Adjusting thickness of a film with (010) faces to reach a given band gap in Zn3HgS4 (Cm)

Goal: a band gap of 1.84 eV for Zn3HgS4 (Cm), within 0.04 eV, set by thickness of a film with (010) faces. All runs are PBEsol+D3(BJ) calculations in GPAW. Crystal structures were relaxed beforehand with PBEsol. The available settings are limited to 3.9, 5.8, 7.7 and 9.6 Å. No other values can be run.

The first run, at 7.7 Å, gives 2.00 eV.

The value is above target. To find the direction, the next run is at 9.6 Å: 1.81 eV. That meets the target within the tolerance. The search stops here after two runs.